The question for FeO (rock salt) is at which share of Fe replaced by Mg its net spin moment per atom reaches 1.962 μB, within 0.080 μB. We answer it with r2SCAN calculations in GPAW. It is worth keeping in mind that the runs are limited to a fixed set of settings, namely 0, 25, 50 and 75 %.

The search begins at 25 %, where the value is 1.500 μB. We are below the target, and with only one run the way forward is not clear. At 50 % the value is 1.000 μB. From a straight line through the two latest points, the target should lie near 2 %. The closest setting available, 0 %, yields 2.000 μB. This agrees with the target within the tolerance, which concludes the search.